# Tuning the volume per atom of TiO2 (anatase) through the uniaxial strain along z

We look for the uniaxial strain along z that brings the volume per atom of TiO2 (anatase) to 11.28 Å³ (tolerance 0.02 Å³), calculating with LDA in the unnamed code. Only a fixed set of settings can be run here: 0, +0.6, +1.2, +1.8, +2.4 and +3 %.

We start at +1.8 % and get 11.22 Å³. The value so far is too low. Since stretching a crystal usually gives it more volume, the next setting to try is +3 %. It gives 11.35 Å³. The last two runs, joined by a straight line, point to about +2.35 %. So the next run is at +2.4 %, the nearest setting available, and it gives 11.28 Å³. That is within the tolerance, so the search stops here.